At which share of Se replaced by S does the lattice parameter c of Bi4TeSe5 (C2/m) come to 7.110 Å, within 0.005 Å? We answer this with calculations using PET-OMat-S+D3(BJ) in UPET 0.3.1. Only the settings 0, 40, 60, 80 and 100 % were available for the calculations.

Our first run is at 100 %, and it comes out at 7.035 Å.

Because the starting setting was already at the edge of the range, a result that is too low leaves the search with only one direction to move in. Trying 60 % next gives 7.098 Å.

The last step went the right way but not far enough, so we go further, to 40 %. It gives 7.121 Å.

The search ends without a match. The target of 7.110 Å falls between the results for the neighbouring settings 40 % and 60 %, but both miss it by more than the tolerance. Of the two, 40 % comes closest with 7.121 Å, and a straight line between them meets the target at about 50 %.